We look for a crystal with a maximum zone-centre phonon frequency without LO shift of 1033.6 cm⁻¹, give or take 40.0 cm⁻¹, among 9 crystals that contain antimony. Each candidate is calculated in turn with PET-OMat-S+D3(BJ) in UPET.

We start from results that are already available. Earlier calculations give the following values of mean nearest-neighbour distance for the candidates.

```
candidate     structure  mean nearest-neighbour distance (Å)
ScSbTe2S            R3m                                2.795
In3Sb3Te5Se4         Cm                                2.850
ZrTiCo2Sb2        P-4m2                                2.558
SbPN2Cl4             Cm                                1.928
Bi3Sb5              R3m                                2.963
Bi3SbTe5Se           Cm                                3.002
Sb2Te3             R-3m                                3.033
Al2Ga5InSb8          Cm                                2.667
B5SbN6             Amm2                                1.521
```

In crystals that contain antimony, as earlier results show, the maximum zone-centre phonon frequency without LO shift mostly decreases as the mean nearest-neighbour distance becomes larger. This served as our guide in the search.

1. For ZrTiCo2Sb2, the first candidate, the calculated maximum zone-centre phonon frequency without LO shift is 272.8 cm⁻¹.
2. Too low, so we move to a smaller mean nearest-neighbour distance. The candidate SbPN2Cl4 has 1.928 Å and gives 1034.2 cm⁻¹.

This crystal is the one the search was after. Finding it took two runs in total.